# Screening crystals of the CsCl type for a given density

The aim is to find, among 14 crystals of the CsCl type, one with a density of 10.47 g/cm³ (tolerance 0.40 g/cm³). Each candidate is calculated in turn with HSE06 in the unnamed code.

The mean atomic mass is already known for all candidates:

```
candidate  mean atomic mass (u)
VRh                        76.9
GaCo                       64.3
CdPd                      109.4
VRe                       118.6
InPd                      110.6
AlPt                      111.0
VPt                       123.0
AlFe                       41.4
AlNi                       42.8
PbTe                      167.4
CoW                       121.4
VCu                        57.2
PtRu                      148.1
AlPd                       66.7
```

Among crystals of the CsCl type, a higher mean atomic mass has mostly gone with a higher density in earlier results. The choice follows this.

The search begins with CoW, at 14.84 g/cm³.

Since the value is too high, we pick AlPd with its lower mean atomic mass (66.7 u) and obtain 7.79 g/cm³.

The last two results, joined by a straight line, suggest a mean atomic mass of roughly 87.5 u. The remaining candidate nearest to it, VRh at 76.9 u, yields 9.06 g/cm³.

Too low. Next is InPd, with the higher mean atomic mass of 110.6 u, giving 10.50 g/cm³.

That matches 10.47 g/cm³ within tolerance, and this crystal is the one looked for, found after four runs.